### Selecting a crystal with a target refractive index from crystals that contain calcium

Which of 10 crystals that contain calcium reaches a refractive index of 2.16, within 0.04? To answer this, the refractive index is calculated with PBEsol in VASP, one candidate after another. Previous calculations supply the band gap of all candidates considered here, which are listed in the following table.

\begin{tabular}{lrr}
\hline
candidate & structure & band gap (eV) \\
\hline
CaGeN2 & R-3m & 0.779 \\
Sr2CaTe3 & P-3m1 & 1.466 \\
Ca2TaAlO6 & P4/mmm & 1.674 \\
Rb2Ca2SbAs & P4mm & 1.470 \\
K2CaF4 & I4/mmm & 5.957 \\
Ca2ScNbO6 & Pmm2 & 2.441 \\
CaZrF6 & Fm-3m & 6.976 \\
Ca2InSbO6 & P4/mmm & 0.287 \\
Ba2CaMoO6 & I4/m & 2.240 \\
KCaZrTaO6 & F-43m & 2.687 \\
\hline
\end{tabular}

For crystals that contain calcium, earlier results indicate that a larger band gap mostly comes with a lower refractive index. This relation is used to direct the search. The search opens with K2CaF4, for which the refractive index comes to 1.42. With the value too low, the next choice is Ca2TaAlO6, which has a smaller band gap of 1.674 eV and gives 2.14. The search therefore ends with this crystal, which matches the target of 2.16 after two runs.